The task is to find, among 14 crystals that contain zinc, a crystal whose Debye temperature is 223 K. A deviation of 7 K is allowed. The calculations use PET-OMat-S in UPET 0.3.1, one crystal after another.

We start from the mean atomic mass, which is known for all candidates:

| candidate | mean atomic mass (u) |
|---|---|
| Na12Zn2SeS7 (P3m1) | 32.3 |
| MgZnCd2Te4 (Aem2) | 103.1 |
| Zn2Ru4GeSn (P4/mmm) | 90.8 |
| Mg3Zn2CdSe6 (P3m1) | 65.8 |
| ZnHg5Se5S (Pm) | 124.6 |
| ZnNi3Pt2 (C2/m) | 105.3 |
| ZnGa2CdCu2S6 (P1) | 53.1 |
| ZnCd6HgSe8 (P1) | 98.3 |
| Zn4Te2SeS (C2) | 78.5 |
| Zn6Se5S (P3m1) | 68.3 |
| Zn4Al5Au (Cm) | 59.3 |
| ZnCd3SeS3 (P3m1) | 72.2 |
| Zn4HgTe5 (I-4) | 110.0 |
| ZnO (P4_2/mnm) | 40.7 |

Among crystals that contain zinc, a higher mean atomic mass mostly goes with a lower Debye temperature. This is known from earlier results, and it guides our choice. We start with Mg3Zn2CdSe6. The result is 235 K. The value is above the target. The next candidate should have a higher mean atomic mass. We take ZnCd3SeS3, whose mean atomic mass is 72.2 u. The result is 227 K. This crystal meets the target of 223 K. We stop after two runs.